Goal: a maximum zone-centre phonon frequency without LO shift of 1441.65 cm⁻¹ for Na2MgC2O6 (R-3), within 2.00 cm⁻¹, by choosing the pressure. Method: PBE, run in the unnamed plane-wave code. Runs are available only at 0, 2.5, 5 and 7.5 GPa.

The search starts at 2.5 GPa, which gives 1415.67 cm⁻¹. We are below the target. To learn the direction, a second run is needed. At 5 GPa it gives 1429.65 cm⁻¹. Fitting a straight line to the last two runs gives about 7.1 GPa. So the next run is at 7.5 GPa. It gives 1442.77 cm⁻¹. This meets the target within the tolerance. The search took three runs.